# Search over share of Mo replaced by W for the Young's modulus of Mo (bcc)

The aim was a Young's modulus of 376.2 GPa for Mo (bcc), with a tolerance of 5.0 GPa, reached by varying the share of Mo replaced by W. All runs were done in the unnamed code at the r2SCAN level. Runs were available for 0, 25, 50, 75 and 100 %, and only for these.

A first run was made at 0 %. It gave 322.1 GPa. With the first run at the end of the range and its value too low, only one direction was left to search. The run at 50 % followed and returned 373.4 GPa. The search ended here, since the result was within the tolerance.